This page tracks a search among 14 crystals that contain lithium. The goal is a minimum direct gap of 3.281 eV, give or take 0.200 eV. Candidates are calculated one by one with r2SCAN in VASP. Before these calculations, all structures had been relaxed with PBEsol. We list the mean atomic mass of each candidate, which is already known.

<table>
<tr><th>candidate</th><th>mean atomic mass (u)</th></tr>
<tr><td>LiPbBO4 (I-4)</td><td>41.28</td></tr>
<tr><td>LiHf2BiO6 (R3)</td><td>66.89</td></tr>
<tr><td>LiZr2BiSe6 (Pmm2)</td><td>87.22</td></tr>
<tr><td>LiZr2BiS6 (Pmm2)</td><td>59.07</td></tr>
<tr><td>Na2Li2SeO (R3m)</td><td>25.81</td></tr>
<tr><td>LiGePO4 (I-4)</td><td>24.93</td></tr>
<tr><td>LiZnPO4 (I-4)</td><td>23.90</td></tr>
<tr><td>BaLiBi (P-6m2)</td><td>117.75</td></tr>
<tr><td>Li2SiO3 (Cmc2_1)</td><td>14.99</td></tr>
<tr><td>Li5TaO5 (C2/m)</td><td>26.88</td></tr>
<tr><td>Li2HfMoO6 (R3)</td><td>38.43</td></tr>
<tr><td>LiSnBO4 (I-4)</td><td>28.64</td></tr>
<tr><td>Li2CdSiO4 (C2/m)</td><td>27.30</td></tr>
<tr><td>LiZn3SbO6 (R-3c)</td><td>38.26</td></tr>
</table>

Earlier results for crystals that contain lithium show a trend. Those with a higher mean atomic mass mostly have a smaller minimum direct gap. We use this to guide the choice. Candidate 1 is LiZnPO4. It gives 5.772 eV. Above target. The next choice is LiZr2BiS6, with a higher mean atomic mass of 59.07 u. Its result is 1.734 eV. Drawing a straight line through the last two results gives a mean atomic mass of about 45.60 u. We pick LiPbBO4, whose mean atomic mass of 41.28 u is closest. It gives 2.075 eV. Too low. We move to a lower mean atomic mass and try LiGePO4 (24.93 u). The result is 3.294 eV. The result is close enough to the target. So this crystal is the one we wanted.